We want the pressure at which the lattice parameter a of Al3In3P2N4 (P3m1) reaches 3.4819 Å, within 0.0050 Å. PBE calculations in GPAW 26.7.0 answer this. We can run the calculation only at 0, 3, 6 and 9 GPa.

At 0 GPa the calculation gives 3.5467 Å.

Physics points the way here: pressure usually shortens the lattice parameters. With the value too high, we pick 6 GPa. The result is 3.4804 Å.

We are within the tolerance now, and the search stops after two runs.